I look among 9 crystals of three elements for one with a volume per atom of 8.409 Å³ within 0.400 Å³, calculating each candidate in turn with PET-OMAD-S in UPET 0.3.1. The mean atomic mass of each candidate is already known and is listed below.

```
candidate         structure  mean atomic mass (u)
Zr2CN                 P-3m1                    52
Hf2SiC               Pmc2_1                    99
Pd2BiSb               P-6m2                   136
LiZnF3     cubic perovskite                    26
Cs3KI4                Pm-3m                   118
LaNbO4                 C2/c                    49
ScNbGe4                F222                    71
TiPbS3     cubic perovskite                    70
GaBN2                   R3m                    27
```

Earlier results for crystals of three elements show that those with a higher mean atomic mass mostly have a larger volume per atom. I used this to choose among the candidates.

My first calculation is for Zr2CN and gives 12.243 Å³. The result is too high. I move to a lower mean atomic mass and try LaNbO4 (49 u), which gives 13.962 Å³. The result for LaNbO4 moved away from the target, against the rule of thumb, so the mean atomic mass is not all that counts. I continue the search. Since the value is above the target, I choose GaBN2, whose mean atomic mass is lower at 27 u. Its result is 8.568 Å³. The search ends with GaBN2, which gives 8.568 Å³, after three runs.